### Finding a crystal with a given electron affinity among films with (11-20) faces

The goal is an electron affinity of 3.782 eV, within 0.050 eV, among 10 films with (11-20) faces. Each candidate is calculated in turn, using HSE06+D3(BJ) in VASP. All crystal structures used here come from an earlier relaxation with PBE. From earlier calculations, the band gap of every candidate is already known:

| candidate | crystal structure | film | band gap (eV) |
|---|---|---|---|
| GaAgSbCl(11-20) | R3m | 8.7 Å | 2.144 |
| GaInSb2(11-20) | P3m1 | 9.1 Å | 1.472 |
| InN(11-20) | wurtzite | 7.1 Å | 1.281 |
| Ga2SiTe(11-20) | P3m1 | 8.3 Å | 1.417 |
| Al3SbAsP(11-20) | P3m1 | 6.2 Å | 0.709 |
| AlGa2SbAs2(11-20) | P3m1 | 8.3 Å | 1.539 |
| In2SbAs(11-20) | R3m | 9.1 Å | 1.215 |
| MgZnO2(11-20) | P3m1 | 9.9 Å | 3.669 |
| ZnCdTe2(11-20) | R3m | 9.0 Å | 2.292 |
| AlGaBiSb(11-20) | R3m | 6.7 Å | 0.254 |

The choice is guided by earlier results for films with (11-20) faces: where the band gap is larger, the electron affinity is mostly smaller.

A first run on AlGaBiSb(11-20) yields 4.492 eV. The value lies above the target. Next is GaInSb2(11-20), whose band gap of 1.472 eV is larger, and it gives 3.652 eV. A linear estimate based on the last two results gives a band gap of about 1.284 eV. Of the remaining crystals, InN(11-20) is closest at 1.281 eV, and its result is 4.701 eV. Above target, so we choose a larger band gap. Ga2SiTe(11-20) (1.417 eV) gives 3.782 eV. This crystal is the one sought, so the search ends after four runs.